## Searching sheets that contain magnesium for a target electron affinity

We look among 8 sheets that contain magnesium for an electron affinity of 3.74 eV, within 0.10 eV. The electron affinity is computed for a single candidate at a time, using rev-vdW-DF2 in Quantum ESPRESSO.

Past calculations have worked out the band gap for each of these crystals. The table below collects them.

```
candidate          form  band gap (eV)
MgSn2O3        2 layers            0.7
MgSnP2S6       2 layers            1.7
MgCl2          2 layers            5.7
MgSnO2         3 layers            1.3
MgH2O2         2 layers            3.0
Mg2H2O3        2 layers            2.5
MgIn2Se4   single layer            0.7
Mg2Al2Se5  single layer            1.4
```

Earlier results for sheets that contain magnesium show a pattern. Those with a larger band gap mostly have a smaller electron affinity. This guides the choice of the next candidate.

We start with MgSnO2. The result is 3.86 eV. That is too high. So the next crystal should have a larger band gap. We pick Mg2Al2Se5, with 1.4 eV. It gives 3.79 eV. The result is within the tolerance of the target value. This crystal is the answer.